Finding the biaxial strain in the (0001) plane that gives In2SeS (P-3m1) a chosen band gap

At what biaxial strain in the (0001) plane does the band gap of In2SeS (P-3m1) come to 1.64 eV, give or take 0.05 eV? This search answers the question with HSE06 calculations run in PySCF. The crystal structures used here had been relaxed beforehand with PBE+D3(BJ). Runs are available at -4.5, -3, -1.5 and 0 % and at no other settings.

A first calculation at -1.5 % returns 1.49 eV. The value lies below the target. One point does not show the direction of change, so we try -3 % next and get 1.76 eV. No setting reaches the target of 1.64 eV. It lies between the results for the neighbouring settings -3 % and -1.5 %, but neither is within the tolerance. The closest is -3 %, with 1.76 eV. A straight line between the two results would reach the target at about -2.3 %.